# Screening films that contain titanium for their surface energy

The task here is to find, among 16 films that contain titanium, a crystal whose surface energy is 1.390 J/m² within 0.060 J/m². Each candidate is calculated in turn with EAM in LAMMPS.

Earlier calculations provide the mean nearest-neighbour distance of every candidate. These values are collected in the following table.

| candidate | crystal structure | film | mean nearest-neighbour distance (Å) |
|---|---|---|---|
| TiAl4(11-20) | R-3m | 8.8 Å | 2.745 |
| TiAg2Au(110) | P4/mmm | 4.8 Å | 2.788 |
| TiAl2(100) | Cmmm | 11.8 Å | 2.810 |
| TiW4(001) | C2/m | 8.2 Å | 2.682 |
| TiAl2Cu(100) | Imm2 | 5.5 Å | 2.675 |
| Ti2Mo5(001) | C2/m | 13.9 Å | 2.722 |
| TiMo6(100) | C2/m | 8.9 Å | 2.660 |
| TiFe2Mo(110) | P4/mmm | 8.3 Å | 2.579 |
| TiW(010) | Cmmm | 13.7 Å | 2.763 |
| ZrTi(100) | Pmmn | 6.1 Å | 2.956 |
| TiMo(100) | Cmmm | 14.3 Å | 2.762 |
| TiAu4(101) | I4/m | 13.5 Å | 2.794 |
| ZrTi2(10-10) | P6/mmm | 12.1 Å | 2.818 |
| TiTa(110) | CsCl type | 9.3 Å | 2.816 |
| TiMo5(100) | P2/m | 8.2 Å | 2.665 |
| ZrTiCu2(110) | P4/mmm | 8.9 Å | 2.690 |

To guide the choice, we rely on earlier results for films that contain titanium: in these, a larger mean nearest-neighbour distance is mostly found together with a lower surface energy. Our first calculation is for TiMo6(100), and the result is 2.495 J/m². We are above the target, so a crystal with a larger mean nearest-neighbour distance comes next. For TiTa(110), with 2.816 Å, the value is 1.673 J/m². Too high. Following the rule of thumb, we move to a larger mean nearest-neighbour distance and calculate ZrTi2(10-10) (2.818 Å), which gives 1.424 J/m². Since the result falls within the tolerance, the search ends with this crystal.